For ScS (rock salt), we look for the biaxial strain in the (110) plane giving a density of 3.83 g/cm³, accepting results within 0.01 g/cm³. The calculations use PBEsol in GPAW 26.7.0. No intermediate settings are available, as runs are limited to -1.5, -0.75, 0, +0.75 and +1.5 %.

We start at -0.75 %, which gives 3.79 g/cm³.

Because stretching a crystal usually lowers its density and the current value is too low, the workflow selects -1.5 % as the next setting. It returns 3.82 g/cm³.

The result is close enough to 3.83 g/cm³, and the search stops here after two runs.